**Determination of the biaxial strain in the (11-20) plane that gave Si2Ge3Sn3 (P3m1) the wanted volume per atom**

Calculations with GFN1-xTB in tblite were run to find the biaxial strain in the (11-20) plane that brought the volume per atom of Si2Ge3Sn3 (P3m1) to 26.450 Å³ within 0.030 Å³. Runs were possible only at -1, -0.5, 0, +0.5 and +1 %.

A first calculation at 0 % returned 26.595 Å³. The last result was too high. The next setting, −0.5 %, was chosen on the side indicated by the fact that stretching a crystal usually gives it more volume. It gave 26.464 Å³. This satisfied the target value, 26.450 Å³, within the tolerance. The search was stopped after two runs.